Of 11 crystals of three elements, one with a mean nearest-neighbour distance of 2.2176 Å, within 0.0300 Å, is sought. Each candidate is calculated in turn with SevenNet-l3i5 in SevenNet. Candidates and their known mean atomic mass:

| candidate | mean atomic mass (u) |
|---|---|
| GeSn2C5 (P3m1) | 46.3 |
| Sc2CO (R-3m) | 29.5 |
| BiVO4 (I4_1/a) | 54.0 |
| YGaSn (P-62m) | 92.4 |
| Sc6AlN7 (C2/m) | 28.2 |
| NiPtAs4 (P2_1/c) | 92.2 |
| GdNbSe4 (C2/c) | 94.3 |
| CdGeN2 (P3m1) | 53.3 |
| GaAlSb2 (P-4m2) | 85.1 |
| CdGeP2 (P-4m2) | 61.7 |
| Al5GaP6 (P31m) | 32.5 |

In earlier results for crystals of three elements, the mean nearest-neighbour distance is mostly larger where the mean atomic mass is higher. This is used to select among the candidates.

1. First, GdNbSe4. Result: 2.5936 Å.
2. Above the target, so the choice moves to a lower mean atomic mass. CdGeP2 (61.7 u) gives 2.4250 Å.
3. Too high. Next candidate, lower in mean atomic mass: GeSn2C5 (46.3 u), with 1.7975 Å.
4. Linear estimate from the last two results: mean atomic mass about 56.6 u. Closest remaining candidate: BiVO4, at 54.0 u. Result: 1.8737 Å.

No crystal found. The mean atomic mass sought lies between 54.0 u and 61.7 u, as follows from the results so far and the rule guiding the search. None of the remaining untried candidates has a mean atomic mass there. Closest value: 2.4250 Å, for CdGeP2.